Aim: find the share of In replaced by Ga at which InBPN (P3m1) has a lattice parameter c of 5.32 Å, within 0.02 Å. The runs use PET-MAD-S 1.6 in UPET. Only 0, 33.3, 66.7 and 100 % are on offer as run settings.

We begin at 0 %, which gives 5.67 Å.

Value too high on the first run, at the limit of the range. With only one side left to try, 66.7 % is the obvious next step. It returns 5.43 Å.

On a straight line through the last two results, the target would lie at about 97 %. The nearest setting to hand is 100 %. It gives 5.33 Å.

That is near enough to 5.32 Å. Search finished after three runs.